We search 13 crystals of four elements for a formation energy of -0.79 eV/atom, within 0.10 eV/atom. Candidates are calculated one by one with SevenNet-l3i5 in SevenNet 0.13.0.

The table below shows the mean nearest-neighbour distance of each candidate, as found in earlier calculations.

| candidate | structure | mean nearest-neighbour distance (Å) |
|---|---|---|
| LaTiAgO4 | I4mm | 2.0699 |
| Ga6InSb5P2 | R3m | 2.5623 |
| ZrTiSi2O8 | I-4m2 | 1.7143 |
| CoNi2PtSi4 | Pm | 2.3044 |
| Ca3ZrTi2O9 | P-3m1 | 2.0701 |
| Al7Co3Ni2Pt2 | P2/m | 2.4805 |
| Na3Bi2PS6 | P-3m1 | 2.7841 |
| ZrHfCN | P3m1 | 2.3120 |
| Mg4SnTe2S3 | I4mm | 2.6141 |
| Mn2AgAuAs2 | P-4m2 | 2.6444 |
| SrZr3Pb2O9 | P4/mmm | 2.2735 |
| Ba2ZrVS6 | P-3m1 | 2.6133 |
| BaSrIN | R3m | 2.9310 |

Earlier results on crystals of four elements show mean nearest-neighbour distance and formation energy rising together in most cases. So a larger mean nearest-neighbour distance points to a higher formation energy.

1. The first candidate is Mn2AgAuAs2. Its formation energy comes out as 0.06 eV/atom.
2. The value is too high. Next comes ZrHfCN, whose mean nearest-neighbour distance is smaller, at 2.3120 Å. It gives -1.26 eV/atom.
3. With a straight line through the last two results, we expect the target near a mean nearest-neighbour distance of 2.4304 Å. We take Al7Co3Ni2Pt2 (2.4805 Å) and get -0.75 eV/atom.

So this crystal is the one. The search took three runs.